Question: which of these 16 crystals that contain mercury reaches a minimum direct gap of 5.641 eV, within 0.100 eV? I answer it by calculating candidates one by one with PBE0@PBE in GPAW 26.7.0. I did not relax the structures again, as this had been done beforehand with PBEsol.

Known in advance is the mean atomic mass of each candidate, as follows.

| candidate | mean atomic mass (u) |
|---|---|
| GaInHgSe4 (Aem2) | 100.1 |
| K2HgCl2F2 (I4/mmm) | 55.4 |
| MgHgS2 (P-4m2) | 72.3 |
| HgPtF6 (R-3m) | 63.7 |
| Mg3Hg3Se2S4 (Cm) | 80.1 |
| Zn5HgTe5S (Cm) | 99.8 |
| ZnCdHgS3 (P3m1) | 79.1 |
| Rb2HgO2 (I4/mmm) | 80.7 |
| Zn3HgS4 (Pm) | 65.6 |
| MgCdHgS3 (P3m1) | 72.2 |
| CdHg2S3 (C2) | 101.6 |
| Zn3HgTe2Se2 (Pmm2) | 101.2 |
| Cs2HgO2 (I4/mmm) | 99.7 |
| Mg3HgSe4 (P-43m) | 73.7 |
| HgF2 (fluorite) | 79.5 |
| K2Hg3Si2S8 (C2) | 66.2 |

In earlier results for crystals that contain mercury, the minimum direct gap is mostly smaller when the mean atomic mass is higher. This tells me which candidate to try. For Mg3Hg3Se2S4, my first candidate, I obtain 2.111 eV. Since that falls short, I pick K2HgCl2F2, with the lower mean atomic mass of 55.4 u. Its result is 5.707 eV. That matches the target of 5.641 eV within the tolerance, so I stop here.